Which pressure brings the minimum direct gap of PbTiO3 (cubic perovskite) to 1.529 eV, within 0.006 eV? Calculations with PBEsol in SIESTA can answer this. No settings other than 0, 4, 8, 12 and 16 GPa can be used for the runs.

At 0 GPa, the calculation gives 1.581 eV.

With the first run at the end of the available range giving a value that is too high, all remaining settings lie on one side of it. Of these, 8 GPa is tried next and gives 1.517 eV.

The target lies between the results at 0 GPa and 8 GPa, so the next run was at 4 GPa, between the two. It gave 1.549 eV.

Between 4 GPa and 8 GPa, two adjacent settings, the result passes the target of 1.529 eV, but neither lies within the tolerance. The search therefore concludes without a match. The nearest result is that of 8 GPa, at 1.517 eV, and a straight line between the two results suggests the target would be reached at approximately 6.5 GPa.